Locating the thickness of a film with (010) faces at which MgSiN2 (Pna2_1) reaches the wanted minimum direct gap

This search fixes the thickness of a film with (010) faces for which MgSiN2 (Pna2_1) reaches a minimum direct gap of 3.02 eV, give or take 0.01 eV. Calculations: PBEsol, VASP. The only settings we can calculate are 6.5, 9.7, 12.9 and 16.2 Å.

Starting point 16.2 Å. Result: 3.28 eV. At the extreme setting tried first, the value is too high, so only one direction is open. The next run takes 12.9 Å and returns 3.24 eV.

The trend is right but the step too small. We push on to 9.7 Å and obtain 3.15 eV. The value moves toward the target but does not reach it, so we go further to 6.5 Å: 3.02 eV. Target reached: 6.5 Å gives 3.02 eV. Total: four runs.

Here are the runs from this entry, in the order they ran.

| thickness (Å) | minimum direct gap (eV) |
|---|---|
| 16.2 | 3.28 |
| 12.9 | 3.24 |
| 9.7 | 3.15 |
| 6.5 | 3.02 |